Out of 10 crystals that contain lithium, which one has a volume per atom of 40.84 Å³ (within 0.90 Å³)? To find out, we calculated the volume per atom for the candidates one after the other, using PET-OMAD-S in UPET. The table below lists the mean atomic mass of each candidate, which we already know.

| candidate | structure | mean atomic mass (u) |
|---|---|---|
| Li2TaSbO6 | R3 | 41.26 |
| K2LiBiI6 | Fm-3m | 105.55 |
| LiAsSe2 | Cc | 59.95 |
| NaLiSe2 | P3m1 | 46.97 |
| Na3LiBr4 | P-43m | 49.44 |
| Li6TeO6 | R-3 | 20.40 |
| Li3SbTe4 | I-42m | 81.62 |
| Li2AuP | Cmcm | 60.46 |
| LiNiH2 | P4/mmm | 16.91 |
| LiInSe | P4/mmm | 66.91 |

To pick candidates, we used a trend from earlier results for crystals that contain lithium. There, a higher mean atomic mass mostly comes with a larger volume per atom.

For LiNiH2, our first candidate, we get a volume per atom of 6.15 Å³. Since this is too low, the next candidate should have a higher mean atomic mass. We chose K2LiBiI6 (105.55 u) and got 41.10 Å³. This crystal fits the target of 40.84 Å³, and the search ends after two runs.